### Setting pressure to reach a given maximum zone-centre phonon frequency without LO shift in CaO (rock salt)

Task: find the pressure at which the maximum zone-centre phonon frequency without LO shift of CaO (rock salt) reaches 294 cm⁻¹, within 3 cm⁻¹. Calculations with TPSS in VASP. Runs are available only at 0, 3, 6 and 9 GPa.

At 0 GPa: 277 cm⁻¹.

Result of the first run is below the target. That run already sat at the limit of the range, so the search can only move one way. 3 GPa gives 296 cm⁻¹. This is within the tolerance around the target of 294 cm⁻¹, so the search ends here after two runs.